The biaxial strain in the (0001) plane at which CdPbSe2 (R-3m) reaches the target density

For CdPbSe2 (R-3m), the density is to be brought to 7.72 g/cm³, within 0.02 g/cm³, by varying the biaxial strain in the (0001) plane. Calculations with PBEsol in VASP supply the values. The accessible settings are limited to -1.5, 0, +1.5 and +3 %.

The search begins at 0 %, which gives 7.86 g/cm³. The current result is too high, and stretching a crystal usually lowers its density. This points to +1.5 % as the next setting. The run there gives 7.76 g/cm³. The direction was right and the step too short. At +3 %, further on, the value is 7.66 g/cm³. The search ends without a match. Settings +1.5 % and +3 % are neighbours, and their results bracket the target of 7.72 g/cm³. Neither is within the tolerance. The nearest result is 7.76 g/cm³, from +1.5 %. Linear interpolation places the target at about +2.1 %.